This search goes through 12 crystals that contain gallium one at a time, calculating the band gap with PBE0@PBE in GPAW 26.7.0, until one reaches 2.81 eV within 0.07 eV. All structures were relaxed with r2SCAN before these calculations.

For all candidates the mean atomic mass is already available:

```
candidate           mean atomic mass (u)
Ga3InHg2Se8 (C2)                      97
Ga6AsP5 (C222)                        54
GaInP2 (P-4m2)                        62
Ga5InAs5P (Cm)                        72
Ga2O3 (C2/m)                          37
Al2GaIn2Sb4As (C2)                    92
AlGaInAsP2 (Cm)                       58
Al4GaP5 (Imm2)                        33
AlGaIn2S6 (P1)                        52
AlGaIn2P4 (Pm)                        56
AlGa4Sb2As3 (Cm)                      77
Al2Ga3Sb5 (Imm2)                      87
```

For crystals that contain gallium, earlier results show that a higher mean atomic mass mostly goes with a smaller band gap. The choice of candidate follows this. The first candidate is GaInP2, with a band gap of 2.31 eV. That is too low, so next is a crystal with a lower mean atomic mass: AlGaIn2S6, at 52 u. It gives 3.27 eV. That is too high, so next is a crystal with a higher mean atomic mass: AlGaInAsP2, at 58 u. It gives 2.44 eV. Below the target, hence a lower mean atomic mass: Ga6AsP5, with 54 u, gives 2.79 eV. This meets the target of 2.81 eV, so it is the crystal in question.